To identify a crystal with a work function of 5.85 eV (tolerance 0.05 eV) among 15 films that contain copper, PBEsol calculations were run in GPAW 26.7.0 for one candidate at a time. For each candidate, the mean nearest-neighbour distance was already available from earlier calculations and is listed here.

| candidate | crystal structure | film | mean nearest-neighbour distance (Å) |
|---|---|---|---|
| CoNiCuRu(100) | I-4m2 | 7.1 Å | 2.413 |
| Cu2GeSe4(101) | I-42m | 4.8 Å | 2.290 |
| MnCu2Sn(100) | Ama2 | 6.4 Å | 2.621 |
| NiCu3Ag2(100) | C2/m | 15.9 Å | 2.554 |
| ZnCuS2(11-20) | P3m1 | 3.7 Å | 2.167 |
| Mg2Cu2SnSb(100) | Pmn2_1 | 8.7 Å | 2.612 |
| Al2CuPt(100) | P2_1 | 4.7 Å | 2.460 |
| Al2NiCu(110) | P4/mmm | 8.2 Å | 2.467 |
| CoCu(0001) | – | 8 Å, Cu at the surface | 2.419 |
| Ni2Cu5(001) | C2/m | 14.9 Å | 2.465 |
| CuSn(10-10) | – | 7 Å, Sn at the surface | 2.546 |
| Cu2GeTe3(100) | Imm2 | 8.5 Å | 2.531 |
| AlCo2Cu2(110) | Imm2 | 4.1 Å | 2.398 |
| CuPdSn2(010) | Pnnm | 14.1 Å | 2.628 |
| CuAuSn2(010) | Pnnm | 3.6 Å | 2.626 |

For films that contain copper, previous results indicated that a larger mean nearest-neighbour distance was mostly accompanied by a smaller work function. This trend was used to choose the next candidate. The search began with AlCo2Cu2(110), which gave 4.83 eV. As the last result was too low, the search moved to a smaller mean nearest-neighbour distance and took ZnCuS2(11-20) (2.167 Å), giving 5.83 eV. This value agreed with the target of 5.85 eV within the tolerance, and the crystal was taken as the one sought.